Our goal is a lattice parameter b of 4.5998 Å for W3Si4Ge2 (C2/m), within 0.0008 Å, and the setting we can change is the share of Si replaced by Ga. We find it by running MACE-MPA-0 calculations in MACE. To answer this, we work with a short list of settings: 0, 6.25, 12.5 and 25 %. No other settings can be used for the runs.

Our first calculation is at 12.5 %, and the result is 4.6098 Å.

The result is higher than we want, but one run cannot tell us the direction to take. We therefore make a second run at 6.25 %, which gives 4.6048 Å.

That step helped, but the target is still ahead. We continue in the same direction to 0 %, which gives 4.5996 Å.

That result lies within the tolerance, and we can stop here. The search took three runs.

If we want exactly 4.5998 Å, interpolating between the runs gives a setting of about 0.24 %.